Which of 12 crystals that contain bismuth has a Debye temperature of 166.98 K, within 20.00 K? The Debye temperature is calculated with PBE in the unnamed code, one candidate at a time.

The volume per atom of each candidate is known from earlier calculations:

```
candidate,structure,volume per atom (Å³)
Sc2AlBiO6,R3,12.2
AlInBiP,R3m,29.6
NaBiTe2,R-3m,33.7
Cd2Bi2O7,C2/m,17.5
Na3BiO4,I-42m,17.6
Sr2NbBiO6,Amm2,23.9
La4BiSb3,Pm-3m,35.5
HfPtBi,I4mm,22.8
La2Al3BiO9,P-3m1,11.0
Al3BiO6,R3,10.3
Li2MgBi,P4/mmm,21.3
Pd2BiAs,P-6m2,20.6
```

The search relies on a trend seen in earlier results for crystals that contain bismuth. Those with a larger volume per atom mostly have a lower Debye temperature.

The first candidate is AlInBiP. Its Debye temperature comes out as 227.29 K. Since the value is too high, NaBiTe2 is chosen next for its larger volume per atom, 33.7 Å³. It gives 163.93 K. That matches the target of 166.98 K, so this is the crystal sought. The search stops here.